In this exercise, the strain along [010] under uniaxial stress is varied until the density of YScIn2N4 (Fmmm) equals 6.58 g/cm³ within 0.01 g/cm³. The values are calculated with PBE using VASP 6.6.1. The search is restricted to the settings at which runs can be performed, namely -1.5, 0, +1.5 and +3 %.

We begin at 0 %, which yields 6.63 g/cm³.

As the value found so far is too high and stretching a crystal usually lowers its density, the search continues with +3 %. The result at this setting is 6.54 g/cm³.

A linear estimate from the last two results places the target near +1.7 %. We therefore run at +1.5 %, the nearest setting available, and obtain 6.58 g/cm³.

This lies within the tolerance of the target, and the search ends here after three runs.